Problem: which of 13 crystals that contain copper has a density of 5.3 g/cm³, within 0.5 g/cm³? The density is calculated with PBE in the unnamed code, one candidate at a time.

Known in advance for every candidate: the mean atomic mass.

| candidate | structure | mean atomic mass (u) |
|---|---|---|
| AlCu2 | P4/mmm | 51.36 |
| CuSb3 | Cu3Au type | 107.21 |
| AlCu5 | P-6m2 | 57.45 |
| Cu6Ru | P-3m1 | 68.91 |
| CuOs2 | P6/mmm | 148.00 |
| CuRe2 | P6/mmm | 145.32 |
| Al5Cu | P-6m2 | 33.08 |
| Cu6GeSb | P-6m2 | 71.96 |
| CuMo7 | Cmmm | 91.90 |
| Sr3CuH2 | P-62m | 54.74 |
| Al2Cu | P-62m | 39.17 |
| AlCu | rock salt | 45.26 |
| Cu2ZnSnSe4 | I-42m | 78.38 |

For crystals that contain copper, earlier results indicate that the density is mostly higher where the mean atomic mass is higher. The choice of candidates follows this trend. We start with Sr3CuH2. The result is 2.6 g/cm³. Since the value is below the target, we move to a higher mean atomic mass and take Cu2ZnSnSe4, whose mean atomic mass is 78.38 u. The result is 5.4 g/cm³. The tolerance is met, and the search ends with this crystal.